Worked problem: a target maximum zone-centre phonon frequency without LO shift among crystals of space group I-42m that contain sulfur

Sought is a crystal among 8 crystals of space group I-42m that contain sulfur whose maximum zone-centre phonon frequency without LO shift lies within 8 cm⁻¹ of 669 cm⁻¹. Calculations use PBEsol in SIESTA 5.4.2, one candidate after another. The volume per atom of each candidate is known from earlier calculations:

```
candidate,volume per atom (Å³)
GaTlCu2S4,20.2
ScGaCu2S4,19.4
CdAu2SiS4,21.6
GaCu2BS4,16.1
ZnAg2SnS4,22.4
CdAg2SiS4,21.8
CdCu2SnS4,20.9
Li3PS4,19.4
```

Guide for the choice: in earlier results for crystals of space group I-42m that contain sulfur, the maximum zone-centre phonon frequency without LO shift is mostly lower where the volume per atom is larger.

First comes Li3PS4. Its maximum zone-centre phonon frequency without LO shift is 531 cm⁻¹. The result lies below the target, so GaCu2BS4, whose volume per atom is smaller at 16.1 Å³, is tried. It gives 668 cm⁻¹. Since this result meets the target within the tolerance, this crystal is the answer.